**Na2Ni3Pd3Ge4 (P6/mmm): strain along [0001] under uniaxial stress required for a specified uniaxial stress**

Calculations with PBE in VASP are used to find the strain along [0001] under uniaxial stress at which Na2Ni3Pd3Ge4 (P6/mmm) has a uniaxial stress of -0.69 GPa, within 0.10 GPa. Only the settings -1, -0.5, +0.5 and +1 % are supported for runs.

At +1 %, the first run yields 1.52 GPa.
The result is too high, and because more stretching needs more tensile stress, the search moves to -0.5 %. This run gives -0.68 GPa.
This value is close enough to the target, and the search stops here.